Search over biaxial strain in the (001) plane for a target volume per atom in SiGeO4 (I4_1md)

For SiGeO4 (I4_1md), the biaxial strain in the (001) plane was sought at which the volume per atom equalled 8.35 Å³ to within 0.04 Å³. All runs used r2SCAN in the unnamed code. The available runs covered -3, -1.5, 0, +1.5 and +3 %, and nothing in between or beyond.

Run one was done at -3 % and gave 8.19 Å³. It was known that stretching a crystal usually gives it more volume. As the current value was too low, the search moved to -1.5 %, which gave 8.36 Å³. This satisfied the target value, 8.35 Å³, within the tolerance. The search was stopped after two runs.